At what biaxial strain in the (0001) plane does the density of Al3Co4Si (R3) come to 6.00 g/cm³, within 0.01 g/cm³? To answer this, we carried out PBE calculations with VASP 6.6.1. The setting can take only the values -0.8, 0, +0.8 and +1.6 %, and no other values were available for the calculations.

We started at 0 %, which gives 6.06 g/cm³. At this point the value is too high. It is known that stretching a crystal usually lowers its density. Following this, we chose +0.8 %, which gives 6.00 g/cm³. The result falls within the tolerance, which completes the search after two runs.